Crystals that contain gallium: selecting by formation energy

Which of these 13 crystals that contain gallium has a formation energy of -1.22 eV/atom, within 0.10 eV/atom? Each candidate is calculated in turn, with SevenNet-0 in SevenNet 0.13.0.

Candidates and their known mean atomic mass:

```
candidate     structure  mean atomic mass (u)
AlGaCu2Se4        P-3m1                    67
LiYGa4            P-6m2                    62
Sc2GaInO6            R3                    37
AlGa4SbAs4          R3m                    73
Al3GaIn2P3N3         Cm                    43
ScGaO3             C2/m                    33
K2GaAuCl6         Fm-3m                    56
KGaSO              Pmm2                    39
Ga2SbP           P4/mmm                    73
LaGaO3             Pnma                    51
CrGa2Fe          P4/mmm                    62
GaIn3N4              Pm                    59
GaFe3             Fm-3m                    59
```

In crystals that contain gallium, the formation energy is mostly higher where the mean atomic mass is higher. Earlier results show this, and we use it to choose.

For LaGaO3, the first candidate, the calculation gives -2.72 eV/atom.

Since the result is too low, the next candidate has a higher mean atomic mass. This is AlGaCu2Se4, with 67 u. Its result: -0.35 eV/atom.

Since the result is too high, the next candidate has a lower mean atomic mass. This is K2GaAuCl6, with 56 u. Its result: -1.26 eV/atom.

That is close enough to -1.22 eV/atom. This crystal is the answer.